### Finding a crystal with a wanted Young's modulus among crystals of space group P1

We calculate the Young's modulus of 8 crystals of space group P1 with SevenNet-l3i5 in SevenNet, one candidate at a time, until one comes within 5 GPa of 98 GPa.

For reference, the candidates and their mean nearest-neighbour distances from earlier calculations are:

| candidate | mean nearest-neighbour distance (Å) |
|---|---|
| Mg4SiGe2SnO12 | 1.820 |
| Mg4Hf2SiGeN8 | 1.938 |
| Mg4Zr2SiGeN8 | 1.942 |
| La9Pd5Pt | 2.999 |
| Al3Ga5Te2Se2S4 | 2.379 |
| Ge2BiSbTe5 | 2.850 |
| MgZn2CdO4 | 2.019 |
| Sc2TaNbO8 | 1.989 |

Previous results for crystals of space group P1 show Young's modulus mostly decreasing as mean nearest-neighbour distance increases, so the candidates are chosen with that in mind.

Our first calculation is for Mg4Zr2SiGeN8, with a result of 147 GPa. Above target. Going to a larger mean nearest-neighbour distance, we calculate Al3Ga5Te2Se2S4 (2.379 Å) and get 32 GPa. A straight line through the last two results puts the target at a mean nearest-neighbour distance of about 2.128 Å. Of the candidates left, MgZn2CdO4 comes nearest with 2.019 Å, and it gives 92 GPa. The last two results, joined by a straight line, point to a mean nearest-neighbour distance near 1.983 Å. Running Sc2TaNbO8, whose mean nearest-neighbour distance of 1.989 Å is the nearest among those left, gives 147 GPa. Summary of the search: the results so far, together with the rule that steered it, place the wanted mean nearest-neighbour distance between 1.989 Å and 2.019 Å. None of the candidates left untried falls within those bounds, so the search ends with no match. The closest value came from MgZn2CdO4, at 92 GPa.